**Finding the biaxial strain in the (110) plane that gives GeO2 (rutile) a target density**

The aim is to find the biaxial strain in the (110) plane at which GeO2 (rutile) has a density of 6.220 g/cm³, to within 0.008 g/cm³. Calculations use LDA in GPAW. Only the settings 0, +0.5, +1 and +1.5 % can be used.

We start at +1.5 %. The result is 6.118 g/cm³. The last result is too low, and stretching a crystal usually lowers its density. The next setting is +0.5 %. It yields 6.220 g/cm³. This value is within the tolerance of the target. The search took two runs in total.